# A search of crystals of space group Immm for a given density of states near the Fermi level

The density of states near the Fermi level is to be calculated with PBE in SIESTA 5.4.2, one crystal at a time, until one of 16 crystals of space group Immm is found with a value of 0.89 states/eV per atom, within 0.03 states/eV per atom.

Before the search starts, the mean nearest-neighbour distance of the candidates is already available from earlier calculations. The values are collected here.

```
candidate	mean nearest-neighbour distance (Å)
CoPd2Si6	2.378
Zr4HfN5	2.287
Zr2NbO6	2.191
InCoAu2Sn2	2.787
Zn3FeC4	1.789
In3As2N	2.590
InAgAu2Sn2	2.909
VPt2	2.702
CrNi2	2.463
MoB4	1.875
Li2CuO2	1.964
CoPt2Si6	2.376
InNiAu2Sn2	2.782
CoNi2Si6	2.333
Ba3LaPb2	3.569
CoIr2Si6	2.368
```

Among crystals of space group Immm, a larger mean nearest-neighbour distance has mostly gone together with a higher density of states near the Fermi level in earlier results. The search uses this as a guide.

MoB4 is calculated first, and its density of states near the Fermi level is 0.08 states/eV per atom.

Because the last result falls short of the target, InAgAu2Sn2 is taken next for its larger mean nearest-neighbour distance of 2.909 Å. Its result is 0.42 states/eV per atom.

The value is too low. We move to a larger mean nearest-neighbour distance and take Ba3LaPb2 (3.569 Å), which gives 0.99 states/eV per atom.

The search is concluded at this step. Given the rule that guided it and the values obtained, the mean nearest-neighbour distance sought lies between 2.909 Å and 3.569 Å. Among the candidates that have not been tried, there is none in this range. For comparison, the closest result was that of Ba3LaPb2, at 0.99 states/eV per atom, after three runs in total.